### Finding the share of Cd replaced by Ag that gives Cd4Te2SeS (Pmm2) the wanted lattice parameter b

To find the share of Cd replaced by Ag that brings the lattice parameter b of Cd4Te2SeS (Pmm2) to 8.8191 Å, within a tolerance of 0.0200 Å, a sequence of PET-OMAD-S calculations was run with UPET. It should be kept in mind that the available settings are limited to 0, 6.25, 12.5 and 25 %.

Starting at 6.25 %, one obtains 8.7692 Å. This value is too low, and since a single run cannot show which direction to take, a second run is made at 25 %, giving 8.2423 Å. Reversing direction after a step the wrong way, the search continues at 0 % and obtains 8.8114 Å. The result is therefore close enough to the target, and the search concluded after three runs.